The in-plane stress of TaC (rock salt) as a function of the biaxial strain in the (001) plane

We want to find the biaxial strain in the (001) plane at which the in-plane stress of TaC (rock salt) reaches 6.5 GPa, within 1.0 GPa. To answer this, we run PBE calculations in GPAW 26.7.0. We are restricted here to a fixed set of settings, namely -1.6, -0.8, +0.8 and +1.6 %.

We begin at -1.6 %, which gives -13.8 GPa. The result is too low. Physics helps with the next choice here: more stretching needs more tensile stress. Following this, we move to +0.8 %, which gives 6.0 GPa. That lies close enough to the target of 6.5 GPa, and the search is complete after two runs.